At which biaxial strain in the (010) plane does the minimum direct gap of Al3In5N8 (C2/m) come to 1.404 eV, within 0.010 eV? This is answered with calculations in VASP, using PBEsol. The available settings are limited to -0.5, 0, +0.5 and +1 %.

A first calculation at +1 % yields 1.114 eV. The first run was made at a setting at one end of the range, and its value was too low, so only settings on one side remain. The next run therefore uses 0 %, which gives 1.306 eV. A straight line through the two latest runs suggests about −0.51 %. The run is made at −0.5 %, the closest available setting. It gives 1.401 eV. The result falls inside the tolerance. The search is complete.